**Crystals of space group Pmmm with a chosen Fermi velocity**

This entry searches 10 crystals of space group Pmmm for one with a Fermi velocity of 2.83 ×10⁵ m/s, within 0.10 ×10⁵ m/s. Each candidate is calculated in turn with PBEsol in VASP. The volume per atom of each candidate comes from earlier calculations and is collected in the following table.

<table>
<tr><th>candidate</th><th>volume per atom (Å³)</th></tr>
<tr><td>TiCoNiIr</td><td>12.21</td></tr>
<tr><td>ZrTiH2</td><td>11.20</td></tr>
<tr><td>CoPdPtW</td><td>13.72</td></tr>
<tr><td>ZrTiSi2</td><td>15.82</td></tr>
<tr><td>HfNbSi2</td><td>16.16</td></tr>
<tr><td>AlFePdRh</td><td>13.36</td></tr>
<tr><td>AgSbS2</td><td>23.73</td></tr>
<tr><td>ScCrH2</td><td>10.02</td></tr>
<tr><td>Ta2SiGe</td><td>15.94</td></tr>
<tr><td>TiTaGe2</td><td>15.86</td></tr>
</table>

Among crystals of space group Pmmm, a larger volume per atom has mostly gone with a higher Fermi velocity in earlier results. That is a useful guide for picking the next candidate.

The first crystal calculated is ZrTiSi2. Its Fermi velocity is 4.67 ×10⁵ m/s. Since the result is above the target, a crystal with a smaller volume per atom comes next. TiCoNiIr, at 12.21 Å³, gives 2.95 ×10⁵ m/s. A linear estimate from the last two results points to a volume per atom of about 11.96 Å³. ZrTiH2, at 11.20 Å³, is the nearest of those left, and its result is 2.89 ×10⁵ m/s. So this is the crystal in question, and the search stops after three runs.